We have 14 crystals that contain nitrogen. We want one with a band gap of 2.6 eV, give or take 0.1 eV. Each candidate is calculated separately with WC in Quantum ESPRESSO 7.5. Before these calculations, the structures were relaxed. The method used for that step was PBEsol. Here are the candidates with their mean atomic mass. These values are known in advance.

<table>
<tr><th>candidate</th><th>structure</th><th>mean atomic mass (u)</th></tr>
<tr><td>B3P2N</td><td>P3m1</td><td>18.06</td></tr>
<tr><td>Al2BN3</td><td>Immm</td><td>17.80</td></tr>
<tr><td>Hf3Al2MoN2</td><td>P3m1</td><td>89.17</td></tr>
<tr><td>AlB3N4</td><td>Pm</td><td>14.43</td></tr>
<tr><td>Si2Ge3SnN8</td><td>C2</td><td>36.06</td></tr>
<tr><td>Y2Sc2GaN5</td><td>R3m</td><td>40.75</td></tr>
<tr><td>HfVCN</td><td>R3m</td><td>63.86</td></tr>
<tr><td>Ca2MgHgI2N2</td><td>Cmm2</td><td>73.36</td></tr>
<tr><td>KTeCN</td><td>Pbcm</td><td>48.18</td></tr>
<tr><td>TaMoN</td><td>P4/nmm</td><td>96.97</td></tr>
<tr><td>YAl3N4</td><td>R-3m</td><td>28.23</td></tr>
<tr><td>Nb2CN</td><td>Fd-3m</td><td>52.96</td></tr>
<tr><td>TaW2N3</td><td>R32</td><td>98.44</td></tr>
<tr><td>GaAl3N4</td><td>I-42m</td><td>25.84</td></tr>
</table>

Earlier results for crystals that contain nitrogen show a trend. Those with a higher mean atomic mass mostly have a smaller band gap. We use this to guide our choice.

Our first choice is TaW2N3. For it we obtain 0.0 eV.

The value lies below the target. The next candidate should have a lower mean atomic mass. Si2Ge3SnN8 has 36.06 u, and it gives 1.9 eV.

The target is higher than this. We move to a crystal with a lower mean atomic mass. That is Al2BN3, at 17.80 u. The result is 2.4 eV.

This result is too low. So we pick a crystal with a lower mean atomic mass. We choose AlB3N4, whose mean atomic mass is 14.43 u. It gives 2.6 eV.

This crystal is the one we wanted. The search ends after four runs.